At what strain along [1-100] under uniaxial stress does the uniaxial stress of MgIn2S4 (P6_3mc) come to -0.28 GPa, within 0.05 GPa? Calculations with rev-vdW-DF2 in Quantum ESPRESSO will settle this. The calculations are limited to a fixed set of settings, namely -1, -0.5, +0.5 and +1 %, and no values in between are available.

The first calculation is done at +1 %. It gives 0.52 GPa.

The value so far is too high. Since more stretching needs more tensile stress, the next setting should lie on the side this indicates, and so we take -0.5 %, which gives -0.27 GPa. The result is close enough to the target of -0.28 GPa, and no further runs are needed.